Which of 8 films that contain tellurium has an ionisation energy of 5.730 eV, within 0.030 eV? The ionisation energy is calculated for one candidate at a time, with PW91 in SIESTA. We start from earlier calculations. They give the following band gap for the candidates.

| candidate | crystal structure | film | band gap (eV) |
|---|---|---|---|
| ZnCdTe2(11-20) | R3m | 6.8 Å | 1.668 |
| Zn3TeS2(10-10) | – | 10 Å, Te at the surface | 0.887 |
| Mg2TeS(11-20) | – | 9 Å, S at the surface | 2.755 |
| CdHgTeSe(11-20) | R3m | 6.8 Å | 1.266 |
| MgZnTe2(100) | Pmn2_1 | 4.5 Å | 3.074 |
| Mg2TeSe(11-20) | – | 9 Å, Se at the surface | 2.711 |
| MgTe(11-20) | wurtzite | 6.8 Å | 2.750 |
| Mg2Zn2TeSe3(11-20) | – | 8 Å, Te at the surface | 2.200 |

Earlier results for films that contain tellurium show a trend. Those with a larger band gap mostly have a higher ionisation energy. This guides the choice.

1. Candidate one is CdHgTeSe(11-20). Its calculated ionisation energy is 5.182 eV.
2. This falls short. A larger band gap should help, so Mg2Zn2TeSe3(11-20) is tried. Its band gap is 2.200 eV, its result 5.734 eV.

With 5.734 eV, Mg2Zn2TeSe3(11-20) meets the target. In total, two runs were made.